# Data for LaCu2Si2 (I4/mmm): volume per atom against strain along [110] under uniaxial stress

The strain along [110] under uniaxial stress at which the volume per atom of LaCu2Si2 (I4/mmm) comes to 17.137 Å³, within 0.020 Å³, is sought. Calculations were performed with r2SCAN in VASP 6.6.1. No settings other than 0, +1.5, +3 and +4.5 % were considered in the calculations.

A first run is made at 0 %. It gives 17.022 Å³. The next run used +3 %, which gave 17.243 Å³. This setting was chosen on the side indicated by physics, since stretching a crystal usually gives it more volume and the preceding value was too low.

By a linear estimate from the last two runs, the target lies at about +1.6 %. The run is made at the nearest available setting, +1.5 %, and gives 17.139 Å³. The deviation from the target is within the tolerance. The search was therefore closed.